In this example, the biaxial strain in the (001) plane is sought at which the density of SrCl2 (fluorite) reaches 2.933 g/cm³, within 0.009 g/cm³. The question is answered by calculations with PBE in the unnamed code. It should be kept in mind that runs are possible at -2, -1, 0, +1 and +2 % and at no other settings.

At 0 %, the first run gives 3.016 g/cm³.
The result obtained so far is too high. This can be corrected by using the fact that stretching a crystal usually lowers its density. On that basis +1 % is chosen, giving 2.971 g/cm³.
A linear estimate from the last two runs puts the target at about +1.8 %. Since the nearest setting that can be used is +2 %, the next run is made there. It gives 2.927 g/cm³.
The required accuracy has been reached, and the search is finished with three runs.

For reference, every run made so far is given below, in order.

| strain (%) | density (g/cm³) |
|---|---|
| 0 | 3.016 |
| 1 | 2.971 |
| 2 | 2.927 |